The aim is to find the pressure at which the lattice parameter a of Al6Cu2Rh (C2/m) equals 7.94 Å, within a tolerance of 0.01 Å. The calculations use PET-OMat-S in UPET 0.3.1. The set of settings at which calculations were possible is limited to 0, 5, 10 and 15 GPa.

At 0 GPa, the initial run yields 8.12 Å. The value obtained so far is too high. Since pressure usually shortens the lattice parameters, the next run uses 5 GPa, which gives 8.02 Å. On a linear estimate from the last two points, the target should be reached at roughly 9.0 GPa. At 10 GPa, the nearest setting available, the calculation gives 7.94 Å. This lies within the tolerance around the target of 7.94 Å, and the search ends after three runs.